Using CP2K with PBE, runs at several settings were made to find the share of Ga replaced by Sc at which the mean nearest-neighbour distance of AlGa3In2N6 (Cm) is 2.018 Å, within 0.003 Å. Only the settings 0, 33.3, 66.7 and 100 % were available for the runs.

Starting at 100 %, the calculation returns 2.050 Å.

Run one used an end setting and came out too high. That leaves settings on one side only. Next is 66.7 %, which gives 2.018 Å.

As this falls within the allowed deviation from 2.018 Å, the search stopped here, having taken two runs in total.